The aim is to find, among 13 crystals of space group R3m, one with a maximum zone-centre phonon frequency without LO shift of 340 cm⁻¹, within 20 cm⁻¹. Candidates are calculated one at a time with PET-MAD-S 1.6 in UPET. Below, the known mean atomic mass is given for each candidate.

| candidate | mean atomic mass (u) |
|---|---|
| In4Au3P7 | 91 |
| In2AsN | 80 |
| CdGeN2 | 53 |
| Hg2AsBr | 139 |
| NaBiSeS | 86 |
| GeBi2Te2Se2 | 129 |
| Al2Ga2InP5 | 46 |
| TiAlN2 | 26 |
| Al5SbAsP3 | 42 |
| Nb5Ge2SnC2 | 75 |
| Ge9Sn | 77 |
| AlIn4As4P | 82 |
| Al3Ga2As5 | 60 |

Earlier results for crystals of space group R3m show that those with a higher mean atomic mass mostly have a lower maximum zone-centre phonon frequency without LO shift, and this guides the choice.

For the first candidate, CdGeN2, the result is 847 cm⁻¹.

GeBi2Te2Se2 follows, as its mean atomic mass of 129 u is higher and the last result was too high. The result is 173 cm⁻¹.

In4Au3P7 follows, as its mean atomic mass of 91 u is lower and the last result was too low. The result is 329 cm⁻¹.

The search is complete, since this crystal's result is within the tolerance.